For AlGaIn2O6 (R3), the density should reach 6.369 g/cm³, within 0.010 g/cm³. The task is to find the biaxial strain in the (0001) plane at which this happens. Each run is a PBE calculation in ABINIT. Runs are possible only at the following settings: -3, -2, -1 and 0 %.

The first run, at -1 %, gives 6.448 g/cm³. So far the result is too high. Since stretching a crystal usually lowers its density, the next setting should be 0 %. The run with 0 % gives 6.368 g/cm³. This value is close enough to 6.369 g/cm³. No further runs are needed.